Question: which of 11 crystals that contain aluminium has a shear modulus of 75.8 GPa, within 4.0 GPa? We calculate the shear modulus with PBEsol in the unnamed plane-wave code, one candidate at a time. From earlier calculations, the volume per atom of each candidate is already known:

| candidate | volume per atom (Å³) |
|---|---|
| TiAlPt2 (P4/mmm) | 14.6 |
| Al2Ga4P3N3 (C222) | 15.0 |
| Al2GaB5N8 (Pm) | 7.7 |
| Sc2AlIn2N5 (C2/m) | 11.2 |
| AlInAs2 (P-4m2) | 25.3 |
| ScAl5N6 (P3m1) | 11.0 |
| Y2ScAlO6 (P-6m2) | 12.5 |
| Al2CuAu (P3m1) | 15.1 |
| AlAuS2 (P6_3/mmc) | 19.1 |
| AlCu2Ag (Heusler) | 13.5 |
| ZrNb3Al2C2 (P3m1) | 14.9 |

In earlier results for crystals that contain aluminium, volume per atom and shear modulus mostly move in opposite directions: a larger volume per atom, a lower shear modulus. That tells us where to look.

Sc2AlIn2N5 first. Its shear modulus is 125.4 GPa. Above target. Next is Al2CuAu, with a larger volume per atom of 15.1 Å³. Result: 25.9 GPa. Linear estimate from the last two results: a volume per atom of about 13.1 Å³. The closest remaining candidate is AlCu2Ag (13.5 Å³). Result: 24.2 GPa. The rule of thumb fails for AlCu2Ag: its result moves away from the target. The volume per atom is not the whole story, and we keep going. Since that is too low, we pick a crystal with a smaller volume per atom, namely Y2ScAlO6 at 12.5 Å³. It gives 76.8 GPa. That fits, so the search stops with this crystal after four runs.